Which pressure gives GaInN2 (P3m1) a volume per atom of 13.64 Å³, within 0.03 Å³? We answer this with PBE calculations in Quantum ESPRESSO. We treat the settings as a discrete list: 0, 2, 4, 6 and 8 GPa. A run at any value outside this list is not possible.

At 4 GPa, our first run yields 13.47 Å³. The last value is too low, and pressure lowers the volume per atom. So we step to 0 GPa, where the calculation returns 13.84 Å³.

The last two runs, joined by a straight line, put the target at about 2.2 GPa. We take 2 GPa as the nearest setting and find 13.65 Å³. The result matches 13.64 Å³ within the tolerance, which ends the search.